Searching crystals of space group Imm2 for a chosen Debye temperature

Here the question is which of 16 crystals of space group Imm2 reaches a Debye temperature of 597.1 K, within 10.0 K. The candidates are calculated with MACE-MPA-0 in MACE 0.3.16, one at a time.

The following table lists the candidates together with their mean atomic mass, which is already known.

\begin{tabular}{lr}
\hline
candidate & mean atomic mass (u) \\
\hline
CoNi2Ru2Si10 & 43.95 \\
CoTc3 & 87.48 \\
Hf2Ti4TaNbO16 & 44.93 \\
Zr3Si3N8 & 33.57 \\
CoNi2SiGe5 & 63.06 \\
Mn2CdSe2S & 68.71 \\
Hf2AlC & 98.99 \\
LuYAl2O6 & 41.38 \\
HfTiNb2Si8 & 53.07 \\
AlGa6Sb7 & 92.69 \\
AlB4AsP4 & 26.90 \\
Hf2SeS3 & 88.69 \\
Zn4CuO5 & 40.51 \\
TaCrN2 & 65.24 \\
Ga3SbP2 & 65.48 \\
Cd3TeSeS & 95.98 \\
\hline
\end{tabular}

Since earlier results for crystals of space group Imm2 show that a higher mean atomic mass mostly goes with a lower Debye temperature, we can use the mean atomic mass to guide the choice.

For the first candidate, CoNi2Ru2Si10, the Debye temperature is 329.0 K. As the value falls short of the target, a crystal with a lower mean atomic mass is chosen next. This is AlB4AsP4, at 26.90 u, and the result is 603.1 K. Since the result lies within the tolerance of the target, this is the crystal we were searching for.